At which biaxial strain in its plane does the maximum atomic spin moment of TiVTe2Se2 (single layer) reach 1.124 μB, to within 0.010 μB? Calculations with PBEsol in Quantum ESPRESSO 7.5 answer the question. The available runs cover -2, -1, 0, +1 and +2 % and nothing in between.

The first run, at +2 %, gives 1.167 μB.

The search began at one boundary of the settings, where the value proved too high. Moving to the only side left, it tries +1 % and finds 1.126 μB.

With the target reached within the tolerance, no further runs are needed. In total the search took two runs.